**Finding the biaxial strain in the (0001) plane that gives SiGe3 (P3m1) a chosen volume per atom**

At which biaxial strain in the (0001) plane does the volume per atom of SiGe3 (P3m1) reach 21.78 Å³, within 0.06 Å³? Calculations with r2SCAN in the unnamed code answer this. Runs can only be done at -1.5, -0.75, 0, +0.75 and +1.5 %.

The first setting is 0 %, and it gives 22.03 Å³. The current result is too high, and stretching a crystal usually gives it more volume. The search therefore continues with -1.5 %, which gives 21.47 Å³. By a linear estimate from the last two runs, the target lies at about -0.67 %. The next run uses the nearest setting, -0.75 %, and gives 21.75 Å³. That lies within the tolerance around the target of 21.78 Å³. The search stops here.

For reference, the runs described so far are listed below in their original order.

```
strain (%),volume per atom (Å³)
0,22.03
-1.5,21.47
-0.75,21.75
```